PBE calculations in GPAW 26.7.0 are used to find the biaxial strain in the (001) plane at which the minimum direct gap of KNO3 (Pnma) equals 2.999 eV to within 0.006 eV. All calculations start from structures previously relaxed with LDA. Runs are available at 0, +1, +2 and +3 % and at no other settings.

Starting at 0 %, we get a result of 2.927 eV. With the starting setting at the edge of what is available and its result below the target, the search can only proceed in one direction. It moves to +1 %, where the calculation returns 2.958 eV.

The linear estimate from the last two runs is about +2.3 %. The nearest setting we can use is +2 %, and it gives 2.989 eV. The last step went the right way but not far enough, so the next run is at +3 %, further on. It gives 3.017 eV. Since +2 % and +3 % are neighbours among the available settings and the target of 2.999 eV lies between their results, there is nothing further to try. Neither result is within the tolerance. The nearer one belongs to +2 %, at 2.989 eV. Interpolating linearly between them, the target would be met at roughly +2.4 %.